The task is to find the biaxial strain in the (001) plane at which Al2Ga4AsP5 (Cm) has a density of 3.71 g/cm³. A result within 0.01 g/cm³ counts. We use PET-MAD-S 1.6 in UPET. The answer must come from the settings we can actually run. Those are -2, -1, 0, +1 and +2 %, and only those.

We begin with a run at 0 %. It returns 3.75 g/cm³. So far the value is too high. Since stretching a crystal usually lowers its density, the search moves to +2 %. That run gives 3.66 g/cm³. Fit a straight line to the last two points. The target falls at roughly +0.9 %. So we run at +1 %, the nearest setting. We get 3.71 g/cm³. The result lies within the tolerance. The search is over after three runs.

Below, each run appears once, in the order in which it was made.

| strain (%) | density (g/cm³) |
|---|---|
| 0 | 3.75 |
| 2 | 3.66 |
| 1 | 3.71 |